Looking through crystals of space group Pmmm for a given Young's modulus

The question is which of 9 crystals of space group Pmmm has a Young's modulus of 246 GPa, within 3 GPa. I calculated the Young's modulus for one candidate at a time, with PET-OMat-S in UPET 0.3.1. The volume per atom of every candidate is already known from earlier calculations. I have listed them below.

<table>
<tr><th>candidate</th><th>volume per atom (Å³)</th></tr>
<tr><td>Co3RuSi8</td><td>13.6</td></tr>
<tr><td>TiTaPtRu</td><td>15.8</td></tr>
<tr><td>HfNb3O8</td><td>12.5</td></tr>
<tr><td>FeCoNiPd</td><td>12.3</td></tr>
<tr><td>Zr2NbMoB8</td><td>9.7</td></tr>
<tr><td>Al4CoNi2Cu</td><td>12.2</td></tr>
<tr><td>Ti2TaIrO8</td><td>11.2</td></tr>
<tr><td>Al4NiPtIrRu</td><td>13.4</td></tr>
<tr><td>Co2NiPt</td><td>12.2</td></tr>
</table>

The choice was guided by earlier results for crystals of space group Pmmm. In those, a larger volume per atom mostly came with a lower Young's modulus.

The first candidate is FeCoNiPd. Its Young's modulus comes out as 215 GPa.

That is too low. So the next candidate has a smaller volume per atom: Co2NiPt, at 12.2 Å³. It gives 241 GPa.

The result is below the target. I moved to a crystal with a smaller volume per atom, Ti2TaIrO8 with 11.2 Å³. It comes out at 247 GPa.

This is the one. The search among the crystals stops here.